Choosing the share of Ga replaced by In for a wanted mean nearest-neighbour distance of Ga6Sb5As (Cm)

Which share of Ga replaced by In brings the mean nearest-neighbour distance of Ga6Sb5As (Cm) to 2.7671 Å, within 0.0090 Å? PET-OMat-S calculations in UPET give the answer. Calculations can be done at 0, 16.7, 50, 83.3 and 100 % and at no other settings.

First run at 50 %: 2.6829 Å.

That is too low, and one run does not show which way to go, so a second run follows at 83.3 %: 2.7672 Å. The target, 2.7671 Å, is reached within tolerance, so the search ends here after two runs.